# Finding the biaxial strain in the (110) plane that gives Mn2AlCo (F-43m) a set in-plane stress

The task: find the biaxial strain in the (110) plane that gives Mn2AlCo (F-43m) an in-plane stress of 7.8 GPa, within 1.0 GPa. We calculate with r2SCAN+rVV10 in the unnamed code. Only a fixed set of settings is available: -3, -1.5, +1.5 and +3 %.

We start at −3 %. The result is −11.8 GPa.

Here more stretching needs more tensile stress. Our result is too low, so +1.5 % is the sensible next step. It yields 4.3 GPa.

A straight line through the last two runs reaches the target at about +2.5 %. The nearest available setting is +3 %. It gives 8.0 GPa.

This is close enough. We end the search here.